Finding the pressure that sets the volume per atom of AlN (Pm-3n)

Question: at which pressure does the volume per atom of AlN (Pm-3n) reach 12.88 Å³, within 0.01 Å³? We answer this with PBE calculations in the unnamed plane-wave code. Runs can be done at -1, 0, 0.3, 0.7, 3, 7.5 and 10 GPa and nowhere else. Any answer has to come from one of these settings.

The search begins at 0 GPa, with a result of 12.92 Å³. So far the result is too high. From physics, pressure lowers the volume per atom. The next setting is chosen on the side this points to. 3 GPa gives 12.69 Å³. Drawing a straight line through the last two results gives about 0.52 GPa. The next run is at 0.7 GPa, the nearest option. The result is 12.87 Å³. This matches 12.88 Å³ within the tolerance. No further runs are needed.

The runs above are summed up in the next table. Rows follow the order of the runs.

| pressure (GPa) | volume per atom (Å³) |
|---|---|
| 0 | 12.92 |
| 3 | 12.69 |
| 0.7 | 12.87 |